We look for a crystal with a band gap of 2.395 eV, give or take 0.100 eV, among 14 crystals that contain sodium. Each candidate is calculated in turn with r2SCAN+rVV10 in VASP 6.6.1. Before these calculations, the structures were relaxed with a different method, PBEsol.

Each candidate's mean atomic mass is already available and is shown in the table.

| candidate | mean atomic mass (u) |
|---|---|
| KNa2N9 (C2/m) | 17.60 |
| NaMnO2 (P-1) | 27.48 |
| Na2TeH2O (Pm) | 31.93 |
| Na2LiN3O6 (Imm2) | 15.91 |
| KNaAlIn (F-43m) | 50.97 |
| Na2MnF4 (I4/mmm) | 25.27 |
| NaTa2BiO6 (Fm-3m) | 68.99 |
| Na2SrV4O12 (P4/nbm) | 27.86 |
| NaTi2BiO6 (P4/mmm) | 42.37 |
| NaTlO2 (R-3m) | 64.84 |
| Na3In2F5 (I4/mmm) | 39.36 |
| NaTlI2 (P4/mmm) | 120.29 |
| KNaGa2O4 (P-1) | 33.19 |
| NaO (P-62m) | 19.49 |

In crystals that contain sodium, as earlier results show, the band gap mostly decreases as the mean atomic mass becomes higher. This served as our guide in the search.

First we calculate KNa2N9 and obtain 4.515 eV. Since the value is too high, the next choice is NaTlO2, with a higher mean atomic mass of 64.84 u. Its result is 1.003 eV. The next candidate is chosen with a straight line through the last two results, which meets the target at a mean atomic mass of about 46.12 u. This is closest to NaTi2BiO6 (42.37 u), which gives 2.385 eV. This crystal is the one the search was after. Finding it took three runs in total.